### Finding the right share of Si replaced by Sn for a chosen lattice parameter a in NiSi (P2_13)

We set out to find which share of Si replaced by Sn gives NiSi (P2_13) a lattice parameter a of 4.465 Å, within 0.009 Å, by calculating with HSE06 in the unnamed plane-wave code. The calculations can only be run at a fixed set of settings, however: 0, 6.25, 12.5 and 25 %.

Starting at 12.5 %, we obtain 4.551 Å.

That is too high, and a single run does not show which way to go, so a second is made at 0 %. It gives 4.464 Å.

That lies within the tolerance, and no further runs are needed.

Exactly 4.465 Å would come at roughly 0.14 %, to judge by interpolating between the runs.